The band gap of NbReTe2S2 (single layer) as a function of the biaxial strain in its plane

To determine the biaxial strain in its plane at which NbReTe2S2 (single layer) attains a band gap of 0.625 eV, within 0.030 eV, a series of PBEsol calculations was carried out in VASP. Only the settings 0, +1.2, +2.4 and +3.6 % can be examined, as the runs are restricted to these values.

The first calculation, at 0 %, gives 0.784 eV.

With the first run placed at one end of the range of settings and its result too high, the remaining candidates all lay on one side, and the following run, at +2.4 %, gave 0.425 eV.

A linear estimate based on the two most recent runs places the target near +1.1 %, so the next calculation is made at +1.2 %, the closest available setting. It yields 0.624 eV.

This lies within the tolerance, and the search ended there.